**Setting the mean nearest-neighbour distance of ZrHf (WC type) by variation of thickness of a film with (11-20) faces**

Using MACE-MPA-0 in MACE 0.3.16, runs on ZrHf (WC type) are made at several values of thickness of a film with (11-20) faces until the mean nearest-neighbour distance comes to 3.038 Å, within 0.003 Å. The accessible settings are limited to 4.8, 6.4, 8 and 9.7 Å, and the answer is therefore confined to these values.

The initial run at 4.8 Å returned 2.988 Å. Because the first run was made at the extreme setting and its result was too low, the search can proceed in one direction only. The run at 8 Å followed and gave 3.040 Å. This result falls within the accepted tolerance around the target of 3.038 Å. No further setting was tested.